## Hunting for a particular maximum zone-centre phonon frequency without LO shift among crystals that contain titanium

The task is to find, among 13 crystals that contain titanium, one with a maximum zone-centre phonon frequency without LO shift of 304 cm⁻¹, give or take 20 cm⁻¹. Candidates are calculated one by one with r2SCAN in VASP. The volume per atom of every candidate is known from earlier calculations and is listed here.

\begin{tabular}{lr}
\hline
candidate & volume per atom (Å³) \\
\hline
Ti2Ag (I4/mmm) & 17.1 \\
TiPtGe (half-Heusler) & 17.5 \\
Ti2SiGe (P-6m2) & 17.5 \\
HfTiB4 (P6/mmm) & 9.2 \\
TiSi (Pnma) & 14.8 \\
Hf3TiO8 (Cmmm) & 10.3 \\
TiO2 (fluorite) & 9.2 \\
TiAlPt2 (P4/mmm) & 14.8 \\
BaTiO3 (P4mm) & 13.1 \\
ZrTiN2 (P4/mmm) & 11.0 \\
TiPbSO2 (P4/mmm) & 15.3 \\
TiPdSn (half-Heusler) & 19.6 \\
TiPt (CsCl type) & 15.8 \\
\hline
\end{tabular}

Looking at earlier results for crystals that contain titanium, a larger volume per atom generally comes with a lower maximum zone-centre phonon frequency without LO shift. This trend, limited to crystals that contain titanium, shapes the search.

1. For BaTiO3, the first crystal calculated, the maximum zone-centre phonon frequency without LO shift is 530 cm⁻¹.
2. Since the value is above the target, a crystal with a larger volume per atom comes next. Ti2Ag, whose volume per atom is 17.1 Å³, yields 295 cm⁻¹.

With that result, the search has found its crystal, after two runs.